### On the density of crystals of two elements and the choice of a crystal with a set value

Which of 13 crystals of two elements comes to a density of 3.6 g/cm³, within 0.2 g/cm³, was determined through successive PBE calculations in VASP, one candidate per run.

Each candidate's mean atomic mass, which is known in advance, appears in the following table.

| candidate | mean atomic mass (u) |
|---|---|
| NaAl6 (Im-3m) | 26.41 |
| Pr3B (Fm-3m) | 108.39 |
| TiO2 (I4/m) | 26.62 |
| SrCr (CsCl type) | 69.81 |
| NiH3 (P-31m) | 15.43 |
| Be3Al2 (C2/m) | 16.20 |
| LuSc (Amm2) | 109.96 |
| Ru3B2 (P1) | 64.97 |
| La2O3 (P4mm) | 65.16 |
| BiP (P3m1) | 119.98 |
| ZrBr3 (I4/mmm) | 82.73 |
| InSb (P4/nmm) | 118.29 |
| VSi2 (P6_422) | 35.70 |

In earlier results for crystals of two elements, the mean atomic mass and the density mostly rise together, and this relation guided which candidate came next. For BiP, the first crystal calculated, the density is 7.8 g/cm³. The value being too high, the search turns to Ru3B2, which has a lower mean atomic mass (64.97 u). Its calculated value is 9.7 g/cm³. The outcome for Ru3B2 runs counter to the expected trend, so the mean atomic mass cannot be the sole guide. As the value is above the target, NiH3 is chosen next for its lower mean atomic mass of 15.43 u, and it gives 3.3 g/cm³. The straight line connecting the two most recent results reaches the target at a mean atomic mass of about 17.75 u, so Be3Al2, with 16.20 u, is calculated next. It gives 1.7 g/cm³. With Be3Al2, the result moved away from the target despite the rule of thumb, a sign that the mean atomic mass does not account for everything. As the value is below the target, VSi2 is chosen next for its higher mean atomic mass of 35.70 u, and it gives 4.6 g/cm³. Drawing a straight line through the last two points suggests a mean atomic mass of roughly 28.98 u, and TiO2, at 26.62 u, is the closest candidate left. Its value is 3.6 g/cm³. Its result meets the target of 3.6 g/cm³ within the tolerance, which identifies it as the crystal sought.